For NiPdPt2Ge4 (Pm), we look for the pressure that brings the change in volume per atom to -2.16 %, to within 0.10 %, using PET-OMat-S calculations in UPET. Runs can be done only at 1.5, 3, 4.5 and 6 GPa, and at no other settings.

The search opens with a run at 1.5 GPa. The result is -1.12 %. Run one used an extreme setting, and its value was too high. That leaves settings on one side only, and 3 GPa comes next, giving -2.16 %. The run at 3 GPa gives -2.16 % and meets the target. The search took two runs in total.